The aim here is to find the biaxial strain in the (111) plane at which the in-plane stress of Li2O (antifluorite) reaches −1.90 GPa, within 0.40 GPa. The calculations use PBE+D3(BJ) in Quantum ESPRESSO. Calculations were possible only at -2, -1, +1 and +2 %.

Starting with +1 %, we get 1.99 GPa. The value so far is too high. Since more stretching needs more tensile stress, the next setting should lie on the side that corrects this, so we try −1 %, which gives −2.12 GPa. The result is within the tolerance, so the search is complete after two runs in total.